Pressure of WSe2 (2H-MoS2 type) as a function of biaxial strain in the plane normal to [001]

The question is which biaxial strain in the plane normal to [001] gives WSe2 (2H-MoS2 type) a pressure of 9.32 GPa, allowing 0.40 GPa. It is settled by r2SCAN+rVV10 calculations in the unnamed plane-wave code. Calculations are available only at the following settings: -4.89, -4.25, -1.83, -1.55 and -0.64 %.

A first calculation at -0.64 % returns 1.04 GPa. Given that stretching a crystal lowers the pressure in it, and that the present result is too low, the search continues with -1.83 %. The value there is 3.13 GPa. Drawing a straight line through the two latest results puts the target near -5.35 %. At -4.89 %, the nearest setting, the result is 9.45 GPa. With that, the result lies within the tolerance, and the search stops after three runs.

Listed in order of execution, the runs are as follows.

```
strain (%)  pressure (GPa)
-0.64                 1.04
-1.83                 3.13
-4.89                 9.45
```